Finding the pressure for a set density in Nb (bcc)

The task is to find the pressure that brings the density of Nb (bcc) to 8.79 g/cm³, within 0.03 g/cm³. Each run uses PBEsol in Quantum ESPRESSO 7.5. Runs are possible at 0, 3, 6, 9 and 12 GPa only.

At 6 GPa, the first calculation gives 9.06 g/cm³. The value so far is too high. Since pressure raises the density, the search moves to 3 GPa, which gives 8.92 g/cm³. By a linear estimate from the last two runs, the target lies at about 0.2 GPa. At the nearest setting, 0 GPa, the result is 8.78 g/cm³. The value falls within the tolerance of the target, which ends the search.